### Matching a required density of states near the Fermi level within crystals that contain niobium

Among 10 crystals that contain niobium, one with a density of states near the Fermi level of 1.40 states/eV per atom, within 0.04 states/eV per atom, is sought. Calculations use r2SCAN in GPAW 26.7.0, one candidate per run.

For each candidate, volume per atom is already available from earlier calculations:

| candidate | volume per atom (Å³) |
|---|---|
| Nb6GaPb (Pm-3) | 18.178 |
| NbMoC2 (Pmm2) | 10.919 |
| NbC (rock salt) | 11.219 |
| NbMo (Cmme) | 16.745 |
| HfNbCN (P4/mmm) | 11.533 |
| KNbCdWO6 (F-43m) | 12.365 |
| NbCo2Pt (P4/mmm) | 13.227 |
| NbMo (Cmmm) | 16.683 |
| HfTi2NbSi4 (Pmmm) | 15.623 |
| TaNb (CsCl type) | 18.073 |

Among crystals that contain niobium, volume per atom and density of states near the Fermi level mostly rise together in earlier results: a larger volume per atom goes with a higher density of states near the Fermi level. The search uses this. The first candidate is KNbCdWO6, with a density of states near the Fermi level of 0.28 states/eV per atom. The last value is too low. Moving to a larger volume per atom, the next candidate is Nb6GaPb, with 18.178 Å³. It gives 1.40 states/eV per atom. This crystal meets the target of 1.40 states/eV per atom within tolerance. The search ends after two runs.